Using PBEsol in VASP, I searched for the strain along [100] under uniaxial stress at which the calculated density of B3AsN2 (I-4m2) equals 4.65 g/cm³ to within 0.01 g/cm³. Calculations can be carried out only at the following settings: -3, -2, -1 and 0 %.

I began at 0 % and obtained 4.62 g/cm³. It is known that stretching a crystal usually lowers its density. As my value so far was too low, I moved to -1 %, where the calculation gave 4.65 g/cm³. This is close enough to 4.65 g/cm³ to fall within the tolerance, so no further runs were needed.